## Matching a prescribed electron affinity within a set of films that contain nitrogen

The question here is which of 10 films that contain nitrogen has an electron affinity of 2.65 eV, within 0.06 eV. The electron affinity is calculated for one candidate at a time with PBE+D3(BJ) in GPAW 26.7.0. Prior to the calculations reported here, each structure was relaxed with PBEsol.

Values of the band gap, known from earlier calculations, are collected below for all candidates.

```
candidate         crystal structure                    film  band gap (eV)
ZnPbPN(11-20)                  P3m1                   3.8 Å           0.61
GaInAsN(11-20)                 P3m1                   3.7 Å           1.98
Si15P2N18(0001)                   –   7 Å, P at the surface           1.51
Si2GeN4(010)                 P2_1/m                   4.4 Å           0.73
Si15As2N18(0001)                  –  7 Å, As at the surface           1.18
Al2PN(11-20)                    R3m                   8.6 Å           0.69
Si15Sb2N18(0001)                  –  7 Å, Sb at the surface           1.53
MgSiN2(110)                   I-42d                   9.8 Å           2.66
AlGa2P2N(11-20)                P3m1                   3.6 Å           2.25
ZnSiN2(100)                  Pna2_1                  10.5 Å           2.07
```

Earlier results for films that contain nitrogen show that those with a larger band gap mostly have a smaller electron affinity. This guides the choice among the candidates.

A first calculation for ZnPbPN(11-20) yields 4.72 eV. The result is too high, so the next candidate should have a larger band gap: MgSiN2(110), at 2.66 eV, which gives 2.65 eV. Since the result is close enough to the target of 2.65 eV, this is the crystal sought, found after two runs.